The task was to find, among 10 crystals that contain beryllium, one whose density was 15.83 g/cm³ within 0.30 g/cm³. Candidates were calculated one at a time with PBE in VASP 6.6.1.

The known mean atomic mass of all candidates is given below.

```
candidate,mean atomic mass (u)
BeI (rock salt),67.96
Be2H3O (Amm2),6.17
Be2Pt (I4/mcm),71.03
BeS4 (P6/mmm),27.45
Ti2BeH6 (Fm-3m),12.31
Be2CdS2 (I4/mmm),38.91
BeRe2 (rutile),127.14
Be3Te2S (P3m1),52.38
Be2Cd2S (Pmmm),54.98
Be3AgRh4 (P-6m2),68.32
```

In earlier results for crystals that contain beryllium, the density was mostly higher when the mean atomic mass was higher. The candidates were chosen with this in mind.

1. The search began with Ti2BeH6, at 3.32 g/cm³.
2. The result was below the target, so Be2Pt came next, at a higher mean atomic mass of 71.03 u. It gave 8.94 g/cm³.
3. Too low: the next choice was BeRe2, whose mean atomic mass was higher at 127.14 u. The result was 15.83 g/cm³.

That matched the target of 15.83 g/cm³, so the search stopped after three runs.